Which crystal, of 12 crystals that contain zinc, reaches a Young's modulus of 31.81 GPa, within 7.00 GPa? Candidates are calculated singly with MACE-MPA-0 in MACE.

The table lists the mean nearest-neighbour distance of each candidate, taken from earlier calculations.

| candidate | structure | mean nearest-neighbour distance (Å) |
|---|---|---|
| MgZnSi2O6 | C2/c | 1.7131 |
| Mg3ZnO4 | Cmmm | 2.1233 |
| ZnCdSn2Sb4 | I-4 | 2.7410 |
| CdZnS2 | P3m1 | 2.4205 |
| Zn4BeSe5 | I-4 | 2.3731 |
| Zn2Cd2Ge3SnO12 | R3 | 1.9748 |
| Zn4TeSeS2 | Pmm2 | 2.4453 |
| ZnCdHgS3 | P3m1 | 2.4657 |
| Mg4Zn3O7 | R-3m | 2.1323 |
| Mn2ZnCdSe4 | Pm | 2.5479 |
| CaZn5O6 | P3m1 | 2.0257 |
| ZnSiS3 | R3c | 2.2864 |

In earlier results for crystals that contain zinc, mean nearest-neighbour distance and Young's modulus mostly move in opposite directions. A candidate with a larger mean nearest-neighbour distance is therefore expected to have a lower Young's modulus.

For CaZn5O6, the first candidate, the Young's modulus comes out as 44.92 GPa.

That is too high, so the next candidate has a larger mean nearest-neighbour distance: Mg3ZnO4, at 2.1233 Å. It gives 238.61 GPa.

Mg3ZnO4 goes against the rule of thumb: its result lies further from the target. The mean nearest-neighbour distance alone does not decide. The search goes on. Since the value is too high, ZnCdSn2Sb4 is tried next for its larger mean nearest-neighbour distance of 2.7410 Å. It gives 35.21 GPa.

That matches 31.81 GPa within the tolerance. The search stops after three runs.